Target: a density of states near the Fermi level of 0.529 states/eV per atom for Ti2NiPtSi4 (Pm), within 0.010 states/eV per atom. The share of Si replaced by Bi is varied, and each run is calculated with PBE in Quantum ESPRESSO 7.5. Runs can be made at 0, 6.25, 12.5 and 25 % and at no other settings.

The first run, at 12.5 %, gives 0.635 states/eV per atom. The result exceeds the target, but one run cannot show the direction. A second run, at 6.25 %, yields 0.530 states/eV per atom. This satisfies the target within tolerance, and the search ends.